Calculations with SevenNet-l3i5+D3(BJ) in SevenNet were made to find at which biaxial strain in its plane the film height of BiSbSe3 (single layer) would come to 6.887 Å, with a tolerance of 0.020 Å. Only the settings -1.2, 0, +1.2 and +2.4 % were open to calculation.

At +2.4 %, the first calculation yielded 6.769 Å. The opening run sat at the limit of the available settings and fell short of the target. With every remaining setting lying on one side, +1.2 % followed and gave 6.879 Å. This result met the target of 6.887 Å within the tolerance, which ended the search after two runs.